Matching a desired band gap within crystals that contain tungsten

Using VASP at the G0W0@PBE level, we calculate the band gap of 12 crystals that contain tungsten one at a time until a value of 1.28 eV, within 0.02 eV, is found. The crystal structures had previously been relaxed with r2SCAN+rVV10.

Known values of the mean atomic mass for all candidates are summarised as follows.

```
candidate	structure	mean atomic mass (u)
W4Te7Se	Pm	142.3
WTeSe	P6_3mc	130.1
W4TeSe3S4	Pm	102.3
WMo3Se3S5	Pm	72.4
WMo3Se8	Pmm2	92.0
W2TeS3	P3m1	98.6
WMo3TeSe3S4	Pm	80.4
WMoTeSe3	Cm	107.4
WCl6	Im-3m	56.6
W2TeSe2S	Pm	114.2
W2Te2SeS	P3m1	122.3
WSeS	Pm	98.3
```

Earlier results for crystals that contain tungsten indicate that those with a higher mean atomic mass mostly have a smaller band gap, and this trend guides the choice of candidates.

The search starts with WSeS, yielding 1.34 eV. With the value too high, a higher mean atomic mass is sought, and W4TeSe3S4 (102.3 u) is selected. It returns 1.27 eV. Agreement with 1.28 eV is achieved within the tolerance, identifying this crystal as the one sought.